**The biaxial strain in the (001) plane at which PtSn3Se8 (C2/m) reaches a desired strain normal to the plane**

We look for the biaxial strain in the (001) plane that brings the strain normal to the plane of PtSn3Se8 (C2/m) to -0.32 %, within 0.05 %, using rev-vdW-DF2 calculations in CP2K. Only the settings -1, -0.5, +0.5 and +1 % are available for calculation.

The first run, at +0.5 %, gives -0.23 %.

The value so far is too high. Since a crystal that is stretched in a plane usually gets thinner across it, the next run moves to +1 %, which gives -0.47 %. The target of -0.32 % lies between the results for +0.5 % and +1 %, two neighbouring settings, yet neither result falls within the tolerance. The closer one is +0.5 %, with -0.23 %. A straight line between the two results reaches the target at about +0.69 %.